A crystal with a Debye temperature of 291.0 K, to within 10.0 K, is to be found among 10 crystals of three elements. Each candidate is calculated in turn with PET-MAD-S 1.6 in UPET.

The following table lists the candidates together with their volume per atom, taken from earlier calculations.

| candidate | volume per atom (Å³) |
|---|---|
| W3Si5Ge (Cm) | 13.6 |
| LaAl3Pt (I4mm) | 20.4 |
| Sr2AsH (P4/mmm) | 26.3 |
| NbWMo2 (Cmm2) | 16.3 |
| GaIn4N5 (R-3m) | 12.0 |
| MgCdSe2 (P-6m2) | 26.1 |
| Y3ScP4 (Pm-3m) | 22.0 |
| Al4RhRu3 (Im-3m) | 13.3 |
| CuAgBr2 (R3m) | 25.9 |
| CaPbF4 (R-3m) | 15.5 |

In the earlier results for crystals of three elements, the Debye temperature was mostly lower for crystals whose volume per atom is larger. This trend guided the order in which candidates were examined.

First, MgCdSe2 is calculated, giving a Debye temperature of 202.3 K.

A crystal with a smaller volume per atom is required, as the last value is too low. LaAl3Pt, whose volume per atom is 20.4 Å³, yields 287.1 K.

The target of 291.0 K is matched within the tolerance by this crystal, and the search was closed after two runs.